### Search over the pressure for a target density in Ta3VO10 (Pm)

Calculations with PET-OMAD-S (UPET 0.3.1) are used to find the pressure that brings the density of Ta3VO10 (Pm) to 6.83 g/cm³, within 0.03 g/cm³. Calculations are available only at the following settings: 0, 3, 6 and 9 GPa.

The search starts at 0 GPa, giving 6.77 g/cm³. The result so far is too low. Given that pressure raises the density, 3 GPa is chosen next and yields 6.93 g/cm³. No setting meets the tolerance. The target of 6.83 g/cm³ lies between the results for 0 GPa and 3 GPa, which are neighbouring settings, but neither result is close enough. The closest is 0 GPa, at 6.77 g/cm³. Linear interpolation between the two places the target at about 1.1 GPa.